This search aimed to find the biaxial strain in the (001) plane that brings the effective hole mass of MgZnW2O8 (P2) to 2.509 mₑ, within 0.010 mₑ. All runs used r2SCAN in VASP 6.6.1. All calculations started from structures that had been relaxed with PBE. The possible settings were 0, +1, +2 and +3 %, and runs were restricted to these.

At 0 %, the first calculation gave 2.368 mₑ.

After the first run at the end of the range gave too low a value, the only settings left were on one side of it. We ran +2 % next. The result was 2.512 mₑ.

With 2.512 mₑ at +2 %, the 2.509 mₑ target was reached in two runs.

An interpolation between the runs gave about +1.96 % as the setting for exactly 2.509 mₑ.